### Screening crystals that contain phosphorus for a target minimum direct gap

Which of 11 crystals that contain phosphorus reaches a minimum direct gap of 6.729 eV, within 0.100 eV? To answer this, I computed the minimum direct gap of one candidate at a time with r2SCAN in the unnamed code.

The following table gives the previously calculated mean nearest-neighbour distance for each candidate.

\begin{tabular}{lr}
\hline
candidate & mean nearest-neighbour distance (Å) \\
\hline
Ga6As5P (P3m1) & 2.43 \\
Al6Sb5P (Pmm2) & 2.57 \\
CoP2 (P2\_1/c) & 2.20 \\
AlP (wurtzite) & 2.37 \\
Al3Ga2AsP4 (R3m) & 2.38 \\
In5As4P (Cm) & 2.61 \\
Al6SbAs3P2 (Cm) & 2.43 \\
Al2Ga4As3P3 (P3m1) & 2.39 \\
YPO4 (I4\_1/amd) & 1.67 \\
GaPSe2S2 (C2) & 2.15 \\
In4As3P (P-43m) & 2.60 \\
\hline
\end{tabular}

The choice of candidates was guided by earlier results for crystals that contain phosphorus, in which a larger mean nearest-neighbour distance was mostly accompanied by a smaller minimum direct gap.

The search opened with Ga6As5P, which yielded 1.049 eV.

This is too low, so I turned to a crystal with a smaller mean nearest-neighbour distance: GaPSe2S2, whose mean nearest-neighbour distance is 2.15 Å. It gave 2.350 eV.

Since the result is below the target, the next candidate was YPO4, with a smaller mean nearest-neighbour distance of 1.67 Å. This gave 6.792 eV.

The crystal thus meets the criterion, and the search was complete after three runs.